Finding the pressure that gives Nb2VN3 (Immm) a target lattice parameter a

For Nb2VN3 (Immm) we ask which pressure gives a lattice parameter a of 3.0285 Å within 0.0007 Å. The answer comes from a series of PBEsol calculations carried out in VASP. Keep in mind that runs are possible only at 0, 1.5, 3 and 4.5 GPa.

We begin with 1.5 GPa, which gives 3.0231 Å. So far the result is too low. We know that pressure usually shortens the lattice parameters, and this tells us which side to move to. The next setting is 0 GPa, and it gives 3.0284 Å. This matches the target of 3.0285 Å within the tolerance, so the search stops after two runs.